At which biaxial strain in the (11-20) plane does the density of MgO (wurtzite) reach 2.765 g/cm³, within 0.004 g/cm³? Calculations with r2SCAN in VASP answer this. At settings other than 0, +1, +2 and +3 %, no runs can be done.

The search begins at 0 %, with a result of 2.852 g/cm³. The value so far is too high. Since stretching a crystal usually lowers its density, the next run moves to +1 %, which gives 2.825 g/cm³.

By a linear estimate, the target lies at about +3.2 %. Running at the nearest setting, +3 %, yields 2.762 g/cm³. The target of 2.765 g/cm³ is met within the tolerance, and the search is complete after three runs.